A maximum zone-centre phonon frequency without LO shift of 453.37 cm⁻¹, to within 10.00 cm⁻¹, is wanted from among 15 crystals of three elements. The maximum zone-centre phonon frequency without LO shift is worked out in CP2K 2026.2 with PBE+D4, one crystal at a time. The volume per atom of every candidate is already known from earlier calculations. The values are these.

```
candidate  structure  volume per atom (Å³)
Al2SbAs        P-4m2                 25.93
GaAlSb2        P-4m2                 29.11
GaInSe2          R3m                 26.84
In3AsP2         Imm2                 26.73
K3SbTe4        I-43m                 37.48
GaInTe2          R3m                 32.41
Al3AsP2         Imm2                 21.10
K2BrCl        P4/mmm                 33.89
B2SbAs         P-4m2                 15.74
In2AsP          P3m1                 27.25
In2SeS         P-3m1                 27.92
GaAlP2         P-4m2                 20.17
HgZnTe2          R3m                 32.00
Al2AsP           R3m                 21.50
In2SbAs        P-4m2                 32.00
```

For crystals of three elements, earlier results link a larger volume per atom with a lower maximum zone-centre phonon frequency without LO shift in most cases. That trend steers the choice of candidate. The search starts with In2SeS, whose maximum zone-centre phonon frequency without LO shift comes out at 278.05 cm⁻¹. Too low. The next candidate should have a smaller volume per atom, so GaAlP2 (20.17 Å³) is tried. It gives 457.39 cm⁻¹. This is the crystal in question, and the search ends.